We search for the share of Ga replaced by In that brings the Young's modulus of GaAs (zinc blende) to 42.88 GPa within 1.00 GPa, using SevenNet-0 in SevenNet 0.13.0. The setup permits calculations at 0, 25, 50, 75 and 100 % and at no other settings.

The search begins at 50 %, which gives 54.77 GPa. That is too high, and one run does not show which way to go, so the second run uses 75 %. It gives 52.54 GPa. The step helps but does not reach the target. The next run, at 100 %, gives 43.07 GPa. That meets the target of 42.88 GPa within the tolerance, and the search stops.